### Target density of MoSn3S8 (R-3m) and the biaxial strain in the (11-20) plane that yields it

For MoSn3S8 (R-3m), we vary the biaxial strain in the (11-20) plane until the density matches 4.350 g/cm³ within 0.010 g/cm³. All runs use MACE-MPA-0 in MACE. The available settings are limited to -3.6, -2.4, -1.2 and 0 %.

At 0 %, the first calculation yields 4.205 g/cm³.

We know that stretching a crystal usually lowers its density. As the present value is too low, the search continues with −2.4 % and obtains 4.355 g/cm³.

The search therefore ends after two runs, since the result falls within the tolerance.

An interpolation between the runs places exactly 4.350 g/cm³ at about −2.32 %.